The biaxial strain in the (10-10) plane at which the density of CuScO2 (P6_3/mmc) attains 4.72 g/cm³, within 0.01 g/cm³, was located by means of PET-OMat-S+D3(BJ) calculations in UPET 0.3.1. Runs are available at -2.4, -1.2, 0, +1.2 and +2.4 % and at no other settings.

The search started at +1.2 %, where the value obtained was 4.51 g/cm³. The current result was too low, and given that stretching a crystal usually lowers its density, the appropriate next setting was -1.2 %. This run returned 4.64 g/cm³.

A linear estimate based on the last two runs places the target near -2.7 %. We therefore calculated at -2.4 %, the closest available setting, and obtained 4.71 g/cm³. With this value inside the tolerance, the search was concluded.